This search looked for the pressure that brought the volume per atom of MoTe2 (P6_3/mmc) to 23.574 Å³, with a tolerance of 0.030 Å³, using LDA in SIESTA 5.4.2. The workflow allowed runs at 0, 0.5, 1 and 1.5 GPa and at no other settings.

Starting at 0.5 GPa, the calculated value was 23.948 Å³. At this point the result was too high. It is known that pressure lowers the volume per atom. The search therefore moved to 1 GPa, which gave 23.745 Å³. A linear estimate from the last two runs put the target at about 1.42 GPa, so the next run was made at the nearest available setting, 1.5 GPa. It gave 23.555 Å³. This was within the tolerance of the target, and the search ended after three runs.